Screening crystals of space group Pm-3m that contain carbon for a wanted elastic constant C44

Which of these 12 crystals of space group Pm-3m that contain carbon reaches an elastic constant C44 of 63 GPa (within 3 GPa)? We check one candidate after another with PBE calculations in VASP.

Earlier calculations give the formation energy for each candidate:

```
candidate,formation energy (eV/atom)
Mn3GaC,-0.16
Sc3GaC,-0.70
Ti3AuC,-0.66
Sc3InC,-0.70
Zr4CN3,-1.59
Co3PbC,0.24
Mn3AlC,-0.24
La3InC,-0.36
Sc3AlC,-0.62
LiCo3C,0.03
Hf4C3N,-1.26
Fe3HgC,0.20
```

The choice is guided by a trend seen in earlier results for crystals of space group Pm-3m that contain carbon: the ones with a higher formation energy mostly have a lower elastic constant C44. We start with Fe3HgC, which gives 47 GPa. That is too low. The next candidate, Mn3GaC, has a lower formation energy (-0.16 eV/atom) and gives 94 GPa. A linear estimate based on the last two results lands at a formation energy of about 0.08 eV/atom. The nearest remaining candidate, LiCo3C (0.03 eV/atom), gives 64 GPa. This is close enough to the target of 63 GPa, so the search ends with this crystal after three runs.